The question was at which biaxial strain in the (0001) plane the density of GaN (wurtzite) comes to 5.671 g/cm³, within 0.020 g/cm³. I answered it by calculations with r2SCAN in VASP 6.6.1. Runs are possible only at the following settings: 0, +1.5, +3 and +4.5 %.

I began at 0 %, which gave 6.079 g/cm³. With the result too high, I relied on the fact that stretching a crystal usually lowers its density. That points towards +1.5 %, which gave 5.941 g/cm³.

The last two runs, joined by a straight line, suggest about +4.4 %. At +4.5 %, the nearest setting available, the result was 5.682 g/cm³. With this result the target is met within the tolerance, after three runs.